# Biaxial strain in the (001) plane needed to reach a target volume per atom in Mg3In3Si2 (Pm)

For Mg3In3Si2 (Pm), the question is which biaxial strain in the (001) plane gives a volume per atom of 22.432 Å³, within 0.050 Å³. Calculations with PBE, run in VASP, are used to answer it. Keep in mind that runs exist only for -3.6, -2.4, -1.2 and 0 %, so the answer must be one of these settings.

The first run, at −1.2 %, gives 22.736 Å³. Because stretching a crystal usually gives it more volume, a result that is too high tells us which side to search on. The next run uses −3.6 % and gives 22.108 Å³. From the last two runs, a linear estimate places the target at roughly −2.4 %. The next run is at −2.4 %, the closest available setting, and yields 22.453 Å³. This is within the tolerance, so the search ends here.

All runs discussed so far are collected in the following table, in the order they were made.

```
strain (%)	volume per atom (Å³)
-1.2	22.736
-3.6	22.108
-2.4	22.453
```